This search asks which pressure gives H15C14SO (P-1) a band gap of 0.71 eV, within 0.02 eV. The calculations are done with r2SCAN+D3(BJ) in the unnamed code. Runs can be done at 0, 1, 2 and 4 GPa, but not at any setting in between or beyond.

A first calculation at 0 GPa yields 0.77 eV.

The value from the first run, taken at one end of the settings, is too high. Settings on one side are all that is left to try. Next comes 2 GPa, giving 0.59 eV.

From a straight line through the two latest results, the target should be reached at about 0.7 GPa. Running at 1 GPa, the nearest option, gives 0.66 eV.

No setting hits the target. The target of 0.71 eV lies between the results for 0 GPa and 1 GPa, which are neighbouring settings, but neither is close enough. The nearest is 1 GPa with 0.66 eV. A straight line between the two results reaches the target at about 0.5 GPa.